# Finding the strain along [001] under uniaxial stress that gives LiVO3 (C2/c) a set transverse strain

Using PBEsol in Quantum ESPRESSO, we searched for the strain along [001] under uniaxial stress giving a transverse strain of 1.068 % for LiVO3 (C2/c), to within 0.100 %. The available runs covered -3, -1.5, +1.5 and +3 % and no other settings.

The search began at +3 %, with a result of -1.052 %. -1.5 % came next and gave 0.570 %. It was chosen because the value had been too low and a crystal that is stretched in one direction usually shrinks across it. A straight line through the last two runs reached the target at about -2.9 %. The nearest available setting was -3 %, which gave 1.037 %. At -3 %, with 1.037 %, the target of 1.068 % was met. The search took three runs.